Aim: to find the strain along [010] under uniaxial stress at which the minimum direct gap of Nb2MoO8 (Cmm2) reaches 1.733 eV, within 0.004 eV. Method: PBEsol calculations in VASP 6.6.1. Calculations can be carried out at the following settings only: -3.6, -2.4, -1.2 and 0 %.

At 0 % the first result is 1.706 eV. Since the result at the extreme setting was already too low, the search continues on the one remaining side with -2.4 %, which gives 1.760 eV.

Estimate (straight line through the last two runs): about -1.2 %. Next run at -1.2 %, nearest available. Result: 1.734 eV. With this result inside the tolerance, the search is concluded.